**The hunt for a set minimum direct gap among elemental crystals**

Calculations with rev-vdW-DF2 in Quantum ESPRESSO are made one candidate at a time, to find which of 13 elemental crystals has a minimum direct gap of 6.91 eV, within 0.20 eV.

For every candidate, the mean nearest-neighbour distance is known from previous calculations:

| candidate | mean nearest-neighbour distance (Å) |
|---|---|
| S (R-3) | 2.095 |
| N (Pa-3) | 1.108 |
| O (C2/m) | 1.216 |
| S (P3_221) | 2.090 |
| S (Pnnm) | 2.081 |
| N (P6_3/mmc) | 1.109 |
| C (diamond) | 1.547 |
| N (P4_2/mnm) | 1.108 |
| Br (Cmce) | 2.420 |
| Se (R-3) | 2.433 |
| Cl (Cmce) | 2.051 |
| S (C222_1) | 1.983 |
| N (R-3c) | 1.108 |

Previous results offer a hint for elemental crystals: where the mean nearest-neighbour distance is larger, the minimum direct gap is mostly smaller. The first candidate is S (R-3), and its minimum direct gap comes out as 1.88 eV. To bring the value up, a crystal with a smaller mean nearest-neighbour distance is chosen: N (Pa-3), at 1.108 Å. It gives 7.23 eV. The last two points suggest, along a straight line, a mean nearest-neighbour distance near 1.167 Å. Among those left, O is closest at 1.216 Å, and its result is 1.19 eV. A linear estimate aims at a mean nearest-neighbour distance of about 1.114 Å, and N (P6_3/mmc), at 1.109 Å, is the nearest candidate remaining. It gives 6.99 eV. This crystal fits, and the search ends here.